This study searches for the pressure that brings the volume per atom of GaBSbP (P3m1) to 18.7 Å³, to within 0.1 Å³, using PBEsol calculations in Quantum ESPRESSO. Only the settings 0, 1.5, 3 and 6 GPa were available for the runs.

Starting from 0 GPa, the first result is 18.9 Å³. At this point the result is too high. It is known that pressure lowers the volume per atom. This points the search toward 3 GPa, where the value is 18.4 Å³. A straight line through the last two runs reaches the target at about 1.2 GPa. The nearest available setting is 1.5 GPa, which gives 18.6 Å³. This is within the tolerance of the target, so the search ends here.